The minimum direct gap across crystals of four elements and the choice of a candidate

In this protocol the minimum direct gap of 13 crystals of four elements is calculated one crystal after the other with PBEsol in the unnamed plane-wave code until one of them reaches 1.79 eV within 0.09 eV. The following table lists the formation energy of each candidate, as known from earlier calculations.

```
candidate	structure	formation energy (eV/atom)
LaLuAl2O6	P4/mmm	-3.2772
Mg2Zn2SeS3	P3m1	-1.0735
Y3ScGa2N6	Cm	-1.2123
RbKNb2O6	R3m	-2.5657
Mg3Al2SnO8	Cm	-2.6333
Ba2ScNbO6	P4/mmm	-3.1743
LaAl2BiO6	P4_2/mcm	-2.7691
InGaZnO4	Imma	-1.6819
LaNbSn2O6	Fm-3m	-2.0121
AlGa3As3P	Pmm2	-0.3663
Al2Ga4As3P3	P1	-0.3992
Hf2TiGeO8	C222	-2.9218
GaInAg2O4	C2/m	-1.1593
```

Since earlier results for crystals of four elements show a smaller minimum direct gap mostly accompanying a higher formation energy, this relation serves as a guide in the search.

1. We begin with AlGa3As3P, and the calculation gives 0.95 eV.
2. To raise the value toward the target, a crystal with a lower formation energy is chosen next: Y3ScGa2N6, at -1.2123 eV/atom, which gives 1.74 eV.

With this value inside the tolerance, the crystal sought has been found, and the search ends after two runs.